The strain along [0001] under uniaxial stress at which MgZnO2 (R-3m) reaches a target minimum direct gap

For MgZnO2 (R-3m), the strain along [0001] under uniaxial stress is to be found at which the minimum direct gap comes to 3.08 eV ± 0.01 eV. Each setting is calculated with PBEsol in FLEUR. Calculations are available only at the following settings: -3, -2, -1 and 0 %.

At 0 %, the starting point, the calculation gives 2.91 eV.

The starting setting was the most extreme one available, and the value it produced was too low. It follows that the answer must lie among the settings on one side only. The next step therefore takes -2 %, with the result 3.03 eV.

Assuming a straight-line dependence through the last two runs, the target would be met at about -2.8 %. At -3 %, the nearest available setting, the result is 3.08 eV.

The result lies close enough to the target of 3.08 eV, and the search stops after three runs.